Which of 13 crystals of space group Cm that contain sulfur has a minimum direct gap of 0.349 eV, within 0.050 eV? We calculate the minimum direct gap one candidate at a time with PBE+D3(BJ) in the unnamed code. The table below lists the mean nearest-neighbour distance for each candidate, taken from earlier calculations.

```
candidate,mean nearest-neighbour distance (Å)
Hf4PtSe2S8,2.511
ZrHf2Se4S2,2.597
Ga6Se5S,2.434
HfW2Se2S4,2.472
WMo3Se3S5,2.432
In3TeSeS,2.645
W2MoSe2S4,2.429
In4TeSeS2,2.596
Sn2SeS3,2.606
ZrHf3Se3S5,2.573
Al6Se5S,2.417
Ga4In2SeS5,2.404
Mo3Se5S,2.482
```

For crystals of space group Cm that contain sulfur, earlier calculations suggest that the mean nearest-neighbour distance and the minimum direct gap tend to move in opposite directions: a larger mean nearest-neighbour distance mostly means a smaller minimum direct gap. That guides which candidate to try.

The search begins with Sn2SeS3. Its minimum direct gap is 1.185 eV. The result is too high, so the next mean nearest-neighbour distance should be larger. In3TeSeS has 2.645 Å. It gives 0.393 eV. So this is the one, and no further candidates need checking.